**Determination of the biaxial strain in the (0001) plane that sets the band gap of Al2GaAs2P (P3m1)**

For Al2GaAs2P (P3m1), the biaxial strain in the (0001) plane is varied until the band gap equals 0.921 eV within 0.020 eV. Each run uses WC in FLEUR MaX-R8.1. The crystal structures were relaxed beforehand with PBE. The available settings are restricted to 0, +0.75, +1.5 and +2.25 %.

Starting point: 0 %, with a result of 1.031 eV. Because the starting setting lies at the edge of the range and its result is too high, the remaining settings all lie on one side. Of these, +1.5 % is run next and yields 0.771 eV.

Fitting a straight line to the last two results puts the target near +0.63 %. The run is made at +0.75 %, the nearest available setting, and gives 0.921 eV. This meets the target of 0.921 eV within the tolerance, and the search is complete after three runs.

For reference, the runs described above are listed below in order of execution.

```
strain (%)	band gap (eV)
0	1.031
1.5	0.771
0.75	0.921
```